Looking through crystals that contain sulfur for a target maximum zone-centre phonon frequency without LO shift

I looked for a crystal with a maximum zone-centre phonon frequency without LO shift of 303.8 cm⁻¹, within 4.0 cm⁻¹, among 9 crystals that contain sulfur, working through them one at a time with MACE-MPA-0 in MACE.

From earlier calculations, the volume per atom of each candidate is already known, as the table below shows.

```
candidate    structure  volume per atom (Å³)
MgPbSeS           P3m1                 31.53
Mn2Hg2SeS3         R3m                 25.56
KLiNb2S6           R32                 21.56
KMg2InS4         I-42m                 25.91
Al2GaInS6        P-3m1                 20.14
Sr3Zr2Te3S4       I4mm                 31.27
LiSnS3            P4mm                 24.06
LaAuS2            Pnnm                 25.82
Mg5SeS4             Cm                 24.05
```

Earlier results for crystals that contain sulfur show that those with a larger volume per atom mostly have a lower maximum zone-centre phonon frequency without LO shift, and I used this to guide the choice.

To begin with I took KLiNb2S6, which gave 389.0 cm⁻¹. Since the result was above the target, I moved to LaAuS2, with a larger volume per atom of 25.82 Å³, and got 329.2 cm⁻¹. To bring the value down, the next candidate needed a larger volume per atom, so I took KMg2InS4 (25.91 Å³), which gave 306.0 cm⁻¹. That makes this crystal the one being looked for, and the search stops here.